I looked for the pressure at which Pt2Si (I4/mmm) has a lattice parameter a of 3.9214 Å, allowing 0.0010 Å either way, and used PBEsol in VASP 6.6.1 for every run. The available settings are 0, 1.5, 3 and 6 GPa. No runs are possible between or beyond these values.

The first run, at 0 GPa, gave 3.9283 Å. The value so far is too high. Since pressure usually shortens the lattice parameters, I moved to 3 GPa, which gave 3.9150 Å. A linear estimate from the last two runs points to about 1.6 GPa. I used 1.5 GPa, the closest available setting, and it gave 3.9215 Å. Since this lies within the tolerance, no further runs were needed. The search took three runs in total.